### Finding the pressure that gives Nb (bcc) its wanted change in volume per atom

Which pressure gives Nb (bcc) a change in volume per atom of −4.07 %, within 0.10 %, is the question here, and calculations with r2SCAN in GPAW settle it. Runs are available at 2, 4, 6 and 8 GPa and at no other settings.

The search starts at 6 GPa, where the result is −3.12 %.

We need a second point to find the direction, as the result is too high. At 8 GPa, the calculation yields −4.08 %. The value now falls within the tolerance, which ends the search after two runs.